Runs at different values of the biaxial strain in the (001) plane were performed with HSE06@PBE in GPAW 26.7.0 in order to bring the band gap of Zn4Si2GeSnN8 (P1) to 3.365 eV, within 0.020 eV. All calculations were performed on structures previously relaxed with PBE. The set of settings for which runs are possible is limited to -3, -2, -1 and 0 %.

At 0 %, a value of 3.246 eV is obtained. With the first run placed at the extreme setting and its value too low, all remaining candidates lay on one side. Of these, -2 % was calculated next and yielded 3.477 eV.

Assuming a linear dependence between the last two points, the target would be reached at about -1.0 %. At -1 %, the nearest setting available, 3.369 eV is obtained. This result meets the target within the tolerance. The search was accordingly concluded, three runs having been made in all.

A complete list of the runs, arranged in the sequence in which they were carried out, is given in the table below.

| strain (%) | band gap (eV) |
|---|---|
| 0 | 3.246 |
| -2 | 3.477 |
| -1 | 3.369 |